**The effective hole mass of crystals that contain antimony: picking a crystal that meets a target**

Here is a search problem. Which of these 13 crystals that contain antimony has an effective hole mass of 0.19 mₑ to within 0.03 mₑ? We answer it with GPAW 26.7.0 at the r2SCAN level, one candidate after another.

Here is the band gap of each candidate, taken from earlier calculations.

```
candidate      structure  band gap (eV)
NaLi2Sb          Heusler          1.199
Al4Bi2SbAs         P-42m          0.798
AlGa2SbP2          I-4m2          0.924
AlGaIn2Sb2As2       Pmm2          0.354
AlGaIn2Sb4         I-42m          0.550
AlInSbP            P-4m2          0.571
AlGa3Sb4            P3m1          0.495
ZnAlSbSe             R3m          0.609
Al2In4Sb3As3          C2          0.629
CuAgSb2Se4        Pmn2_1          0.758
Na3Sb           P6_3/mmc          0.982
K2CuSb              Cmcm          1.336
Li2ScSbS4           C2/m          1.325
```

Among crystals that contain antimony, a larger band gap has mostly gone with a larger effective hole mass in earlier results, which tells us where to look.

The first candidate is AlGa3Sb4. Its effective hole mass comes out as 0.11 mₑ.

Being below the target, the result points to a larger band gap. For AlInSbP (band gap 0.571 eV), the calculation gave 0.17 mₑ.

That matches the target of 0.19 mₑ, so the search ends with this crystal.